We want the share of Sb replaced by Bi at which In4SbAsP2 (P1) has a density of 5.350 g/cm³, give or take 0.020 g/cm³. To find it we run PET-OMat-S calculations with UPET. We're limited here, because the only settings available for a run are 0, 33.3, 66.7 and 100 %.

First we try 100 %. That gives 5.499 g/cm³. The first run lay at the limit of the available settings, and its value is too high. Of the settings left, 33.3 % is taken next. The result is 5.187 g/cm³.

The linear estimate from the last two runs is about 68 %. We take 66.7 %, as close as we can get, which gives 5.345 g/cm³. This lands close enough to 5.350 g/cm³, so we are done after three runs.